The aim is to find, among 12 films that contain sulfur, a crystal whose electron affinity is 5.26 eV within 0.10 eV. Each candidate is calculated in turn with r2SCAN in GPAW. Previous calculations give the band gap of all candidates. They are shown in the following table.

```
candidate	crystal structure	film	band gap (eV)
BiSI(010)	Pnma	6.3 Å	1.77
CdZnS2(11-20)	R3m	11.8 Å	2.27
KCSN(010)	Pbcm	13.1 Å	4.62
ZrSnS4(110)	Imma	7.7 Å	1.17
CaSO4(001)	Cmcm	3.5 Å	5.62
Pb3Se2S(001)	Immm	19.2 Å	0.48
Rb2S(111)	antifluorite	13.6 Å	2.22
MgZnSeS(11-20)	R3m	8.0 Å	3.11
HfTiS4(010)	Pc	12.4 Å	1.19
BaSnS2(010)	P2_1/c	12.1 Å	2.29
MgHg2S3(11-20)	P3m1	8.2 Å	1.72
CdHgS2(100)	Pca2_1	10.8 Å	1.46
```

Earlier results for films that contain sulfur show that those with a larger band gap mostly have a smaller electron affinity. This guides the choice among the candidates.

The search starts with KCSN(010), which gives 1.58 eV.

The value lies below the target. The next choice is ZrSnS4(110), with a smaller band gap of 1.17 eV. It gives 5.25 eV.

This crystal is the one that was sought. Its value matches the target of 5.26 eV within the tolerance.